# The in-plane stress of GaInAs2 (P-4m2) as a function of biaxial strain in the (001) plane

I now ask what biaxial strain in the (001) plane brings the in-plane stress of GaInAs2 (P-4m2) to -0.812 GPa, allowing a tolerance of 0.100 GPa. To find out, I carried out a series of r2SCAN calculations in VASP. The available data are limited to the settings -1.5, -0.75, +0.75 and +1.5 %.

The run at +0.75 %, with which I began, gives 0.717 GPa.
The value so far is too high. Since more stretching needs more tensile stress, I move to -0.75 %, which gives -0.750 GPa.
With this result inside the tolerance, no further runs are needed. The search took two runs.